A search over the strain along [100] under uniaxial stress for a given uniaxial stress of Au4Br2N3Cl (C2)

The exercise asked at which strain along [100] under uniaxial stress the uniaxial stress of Au4Br2N3Cl (C2) reached 0.7 GPa, within 0.2 GPa. Calculations with r2SCAN in VASP 6.6.1 were used to answer it. Only -3, -1.5, +1.5 and +3 % were open to calculation, so the answer had to be chosen from among these values.

A first run was made at −1.5 %. It gave −0.8 GPa. The result so far was too low. Since more stretching needs more tensile stress, the next run used +3 %, which gave 1.5 GPa. According to a straight line through the two latest points, the target lay near +1.4 %. A run at +1.5 %, as close to this as possible, gave 0.8 GPa. The result was close enough to 0.7 GPa, within the tolerance, and the search stopped here.